To find which of 10 films with (10-10) faces that contain copper had a work function of 2.652 eV (tolerance 0.050 eV), I calculated the work function candidate by candidate using the unnamed plane-wave code with r2SCAN. The table below lists the mean nearest-neighbour distance of each candidate, taken from earlier calculations.

```
candidate,crystal structure,film,mean nearest-neighbour distance (Å)
InCuAuSn(10-10),–,"7 Å, In at the surface",2.63
MnInCu4(10-10),P6_3mc,8.4 Å,2.53
Cu3Ge(10-10),P6_3/mmc,13.6 Å,2.53
Nb2Al3Cu(10-10),P6_3/mmc,13.3 Å,2.60
CuSn(10-10),NiAs type,10.7 Å,2.57
BaCu4As2(10-10),R-3m,4.8 Å,2.49
CuPd(10-10),–,"9 Å, Cu at the surface",2.53
CuAuGeSn(10-10),–,"7 Å, Ge at the surface",2.56
BaCu(10-10),P6_3/mmc,11.6 Å,2.83
NiCu(10-10),R-3m,4.3 Å,2.37
```

For films with (10-10) faces that contain copper, a larger mean nearest-neighbour distance had mostly gone with a smaller work function in earlier results. I chose candidates with that in mind. The first candidate was MnInCu4(10-10), and its work function came out as 4.410 eV. The result was above the target, so the next candidate needed a larger mean nearest-neighbour distance. I chose BaCu(10-10) (2.83 Å), which gave 2.635 eV. The result was within the tolerance, so the search among the crystals ended here after two runs.